The aim is to find, among 9 crystals that contain nitrogen, one whose minimum direct gap comes to 1.0 eV, within 0.1 eV. I ran PBEsol in SIESTA for one candidate at a time.

Each candidate is listed below with its mean atomic mass, known in advance.

```json
[
  {"candidate": "AlGa2N3", "structure": "Cm", "mean atomic mass (u)": 34.7},
  {"candidate": "ScAlInN3", "structure": "Cm", "mean atomic mass (u)": 38.1},
  {"candidate": "Y3Sc2GaN6", "structure": "P3m1", "mean atomic mass (u)": 42.5},
  {"candidate": "Al4CN2O", "structure": "I-42m", "mean atomic mass (u)": 20.5},
  {"candidate": "Sc3In5N8", "structure": "Cmm2", "mean atomic mass (u)": 51.3},
  {"candidate": "NaH2N", "structure": "I-4", "mean atomic mass (u)": 9.8},
  {"candidate": "Al2GaInN4", "structure": "P3m1", "mean atomic mass (u)": 36.8},
  {"candidate": "Si3Ge3N8", "structure": "Pm", "mean atomic mass (u)": 29.6},
  {"candidate": "YSc2In3N6", "structure": "P3m1", "mean atomic mass (u)": 50.6}
]
```

Among crystals that contain nitrogen, the earlier calculations mostly pair a higher mean atomic mass with a smaller minimum direct gap. I applied this rule only to crystals that contain nitrogen when choosing the next candidate. I calculated Al2GaInN4 first. The result was 1.2 eV. The result was above the target, so the next run was ScAlInN3, with its higher mean atomic mass of 38.1 u. It gave 1.7 eV. ScAlInN3 did not follow the rule of thumb: its result moved away from the target. So the mean atomic mass is only part of the picture, and the search continued. To bring the value down, I turned to a crystal with a higher mean atomic mass. That was YSc2In3N6, at 50.6 u, which gave 1.6 eV. The value lies above the target, so I went on to Sc3In5N8, whose mean atomic mass is higher (51.3 u). It gave 1.0 eV. This crystal is the one I was looking for, so the search ends here.